Which of 11 films that contain aluminium has a minimum direct gap of 1.55 eV, within 0.09 eV? We calculated the minimum direct gap with HSE06 in VASP, one candidate at a time. As a starting point, the table below lists the mean nearest-neighbour distance of each candidate as obtained in earlier calculations.

| candidate | crystal structure | film | mean nearest-neighbour distance (Å) |
|---|---|---|---|
| CaAl2O4(010) | P2_1/m | 5.7 Å | 1.924 |
| Al3Ga3Sb2As3P(010) | Cm | 18.4 Å | 2.450 |
| AlInAs2(11-20) | P3m1 | 16.6 Å | 2.492 |
| Al4Sb2AsP(010) | Cm | 8.3 Å | 2.445 |
| AlInP2(110) | I-42d | 4.0 Å | 2.343 |
| Al2BAs3(010) | Imm2 | 11.4 Å | 2.223 |
| ZnAlSbTe(11-20) | R3m | 4.3 Å | 2.603 |
| InAlN2(010) | Pna2_1 | 13.3 Å | 1.921 |
| AlBN2(11-20) | R3m | 8.5 Å | 1.589 |
| AlGa2As2P(010) | Imm2 | 17.8 Å | 2.393 |
| NbAlO4(010) | P2_12_12 | 9.9 Å | 1.851 |

Earlier results for films that contain aluminium show that those with a larger mean nearest-neighbour distance mostly have a smaller minimum direct gap. This trend was used to guide the choice among the candidates.

1. The search started with AlBN2(11-20), whose minimum direct gap comes out as 3.85 eV.
2. With the value above the target, the search moved to Al2BAs3(010), a crystal with a larger mean nearest-neighbour distance (2.223 Å), which gives 1.56 eV.

This crystal thus satisfies the target of 1.55 eV within the tolerance and is the one sought.